### Finding the biaxial strain in its plane that gives Ge2SeS (single layer) the wanted minimum direct gap

The goal is a minimum direct gap of 1.12 eV for Ge2SeS (single layer), with a tolerance of 0.01 eV, and the setting we vary is the biaxial strain in its plane. Each run is a PBEsol calculation in GPAW. We can only run the calculation at a fixed set of settings, namely 0, +0.5, +1 and +2 %.

The first run, at 0 %, gives 1.04 eV.

So the opening run was at the edge of the range, and it gave too low a value. There is no room to go further out, which means every remaining candidate is on one side. We take +1 % next and get 1.12 eV.

This is close enough to the target of 1.12 eV, and we can stop.